Search over biaxial strain in the (111) plane for a chosen strain normal to the plane in CeO2 (fluorite)

Question: at which biaxial strain in the (111) plane does the strain normal to the plane of CeO2 (fluorite) reach 2.43 %, within 0.20 %? Answered by calculations with PBEsol in CP2K. The calculations can be done at -2, -1, +1 and +2 % and at no other settings.

At +2 % the first run gives -2.19 %. Value too low at this point. Because a crystal that is stretched in a plane usually gets thinner across it, the correction points toward -1 %. Run at -1 %: 1.15 %.

The last two runs, joined by a straight line, put the target near -2.1 %. At -2 %, the nearest setting, the result is 2.35 %. That meets the target 2.43 % within tolerance. Search stopped after three runs.

All runs described above are listed below in the order they were made.

| strain (%) | normal strain (%) |
|---|---|
| 2 | -2.19 |
| -1 | 1.15 |
| -2 | 2.35 |